## Tuning the volume per atom of Si3SnC4 (P-43m) through the strain along [111] under uniaxial stress

For Si3SnC4 (P-43m), the goal is a volume per atom of 11.636 Å³, with a tolerance of 0.009 Å³. The setting to vary is the strain along [111] under uniaxial stress, and each run is a PBEsol calculation in VASP. The available runs cover -1, -0.5, 0, +0.5 and +1 % and nothing in between.

Starting from 0 %, the calculation gives 11.566 Å³. The value so far is too low. Since stretching a crystal usually gives it more volume, the next setting to try is +0.5 %, which gives 11.609 Å³. A straight line through the last two runs reaches the target at about +0.81 %. The nearest available setting is +1 %, which gives 11.652 Å³. No setting reaches the target of 11.636 Å³. It lies between the results for the neighbouring settings +0.5 % and +1 %, but neither is within the tolerance. The closer of the two is +1 %, with 11.652 Å³, and a straight line between the two results meets the target at about +0.81 %.

The table below lists every run described above, in the order in which it was made.

```
strain (%),volume per atom (Å³)
0,11.566
0.5,11.609
1,11.652
```